### A chosen linear thermal expansion coefficient at 300 K sought among crystals of space group P3m1 that contain sulfur

Calculations with PET-OMAD-S in UPET were used to find, among 14 crystals of space group P3m1 that contain sulfur, one whose linear thermal expansion coefficient at 300 K is 5.19 ×10⁻⁶/K, within 0.20 ×10⁻⁶/K. One candidate was calculated at a time.

For each candidate the shear modulus was known beforehand from earlier calculations, as shown in the following table.

```
candidate  shear modulus (GPa)
Zn2CdTeS2                 22.5
MgCd2TeS2                 14.8
MgCdSeS                   14.2
Mg2HgS3                   16.0
MgZnSeS                   21.3
LuCuS2                    19.7
Mg2TeS                    11.2
MgZn2S3                   25.9
ScCuS2                    40.0
MgHgS2                    14.8
ZnBeS2                    45.7
Zn2BeS3                   39.2
Zn2SeS                    31.4
MgCd2S3                   16.6
```

Earlier results for crystals of space group P3m1 that contain sulfur show that those with a higher shear modulus mostly have a larger linear thermal expansion coefficient at 300 K, and this was used to guide the choice of candidates.

1. For Zn2SeS, the first candidate, the linear thermal expansion coefficient at 300 K came out as 6.99 ×10⁻⁶/K.
2. To bring the result down, Zn2CdTeS2 was taken next, as its shear modulus of 22.5 GPa is lower. It gave 5.30 ×10⁻⁶/K.

The tolerance is met, so this is the crystal that was being looked for.